## The substitution energy of indium-doped crystals that contain tin: a screening for a specified value

Calculations with PBEsol in the unnamed code are used to find which of 14 indium-doped crystals that contain tin has a substitution energy of 0.44 eV to within 0.04 eV, treating one candidate at a time. The following table gives, for each candidate, the distance to the site's neighbours taken from earlier calculations.

| candidate | crystal structure | defect | mean distance to neighbours (Å) |
|---|---|---|---|
| Sr4SnO6 | R-3c | In-doped, cell of 44 atoms | 2.1825 |
| AgSn2 | fluorite | In-doped, cell of 24 atoms | 2.8875 |
| Y3SnC | Pm-3m | In-doped, cell of 40 atoms | 3.4183 |
| NaSn2 | C2/m | In-doped, cell of 24 atoms | 2.9088 |
| Zn4SiSnO8 | I-4 | In-doped, cell of 28 atoms | 2.1239 |
| Cd2Sn2Sb3P | C2 | In-doped, cell of 32 atoms | 2.7446 |
| Sn3PbTe4 | Cmmm | In-doped, cell of 32 atoms | 3.1200 |
| AuPdSn8 | C222 | In-doped, cell of 30 atoms | 2.9367 |
| Mo3Sn | Pm-3n | In-doped, cell of 32 atoms | 2.8293 |
| MgAu2Sn2Pb | R3m | In-doped, cell of 24 atoms | 3.1498 |
| Ag4SnBi | F-43m | In-doped, cell of 24 atoms | 3.2706 |
| Si3Sn | R-3m | In-doped, cell of 32 atoms | 2.5307 |
| ThCoSn | P-62m | In-doped, cell of 27 atoms | 3.0699 |
| IrSnSe | P2_1/c | In-doped, cell of 36 atoms | 2.7245 |

For indium-doped crystals that contain tin, the substitution energy is mostly lower where the distance to the site's neighbours is larger, according to earlier results. This relation informs the selection.

The first calculation concerns In-doped AuPdSn8. Its substitution energy comes out at 0.02 eV.

The result lies below the target. Moving to a smaller distance to the site's neighbours, the next candidate is In-doped IrSnSe (2.7245 Å), which gives 0.82 eV.

From the last two results, a straight line gives a distance to the site's neighbours of about 2.8253 Å as the estimate for the target. The candidate closest to it among those remaining is In-doped Mo3Sn (2.8293 Å), for which the calculation gives 0.42 eV.

This crystal is therefore the one sought, and the search ends here.